### Crystals of four elements: screening by minimum direct gap

Calculations with PBE+SOC in VASP 6.6.1 are used to identify, among 8 crystals of four elements, a crystal with a minimum direct gap of 0.436 eV, within 0.060 eV. Candidates are taken one at a time. The structures used here had been relaxed previously with a separate method, PBE. The candidates and their known mean atomic mass are listed below.

```
candidate          mean atomic mass (u)
Hg2Pb2Se3S (Pm)                  135.57
Al2GaInS6 (R3)                    43.09
ScAl2GaS6 (R3)                    36.10
Zn2Pb2Se3S (Pm)                  101.77
Al3Ga2InN6 (P3m1)                 34.94
YAl3Ga2N6 (P3m1)                  32.78
Cd2Pb2Se3S (Pm)                  113.52
LuAl2GaS6 (R3)                    49.10
```

Previous results for crystals of four elements show mean atomic mass and minimum direct gap varying in opposite directions in most cases, those with a higher mean atomic mass having a smaller minimum direct gap. This was used to direct the search.

The first candidate is ScAl2GaS6, with a calculated minimum direct gap of 1.923 eV. Since the result is too high, Cd2Pb2Se3S is chosen next for its higher mean atomic mass of 113.52 u. Its calculated value is 0.527 eV. The result lies above the target, so Hg2Pb2Se3S, whose mean atomic mass is higher at 135.57 u, is calculated next. It yields 0.463 eV. As the result lies within the tolerance, the search ended with this crystal.